# Which pressure gives CoPt (P4/mmm) the mean nearest-neighbour distance we want?

For CoPt (P4/mmm), the aim is a mean nearest-neighbour distance of 2.6492 Å, within 0.0010 Å. The question is what pressure gets there, and MEAM calculations in LAMMPS 22 Jul 2025 answer it. Here the choice is restricted: a run can be set up at 0, 1.5, 3, 4.5 and 6 GPa, but nowhere else.

To begin with, a calculation at 0 GPa yields 2.6649 Å. It is well established that pressure usually brings the atoms closer together. Given that the current value is too high, 3 GPa is the natural next choice, and it yields 2.6516 Å. The last step went the right way but not far enough, so the next run goes further, to 4.5 GPa. It gives 2.6452 Å. Neither 3 GPa nor 4.5 GPa lands within the tolerance, although these neighbouring settings give results on either side of 2.6492 Å. The nearer one is 3 GPa, with 2.6516 Å. Interpolating in a straight line, the target would be reached at about 3.6 GPa.